**Determination of the biaxial strain in the (0001) plane at which SiC (P3m1) attains a target volume per atom**

The aim was to find the biaxial strain in the (0001) plane at which the volume per atom of SiC (P3m1) reached 10.951 Å³ within 0.030 Å³. This was determined from PBE+D3(BJ) calculations in CP2K. The grid of settings comprised -1.5, -0.75, 0, +0.75 and +1.5 % only.

A first calculation was made at 0 % and gave 10.652 Å³. The result was too low. It is known that stretching a crystal usually gives it more volume. The search therefore moved to +0.75 %, and this run gave 10.798 Å³. From the last two points, a linear estimate put the target at roughly +1.54 %. The closest setting, +1.5 %, was used next and gave 10.945 Å³. This agreed with the target of 10.951 Å³ within the tolerance, and no more runs were needed after three runs.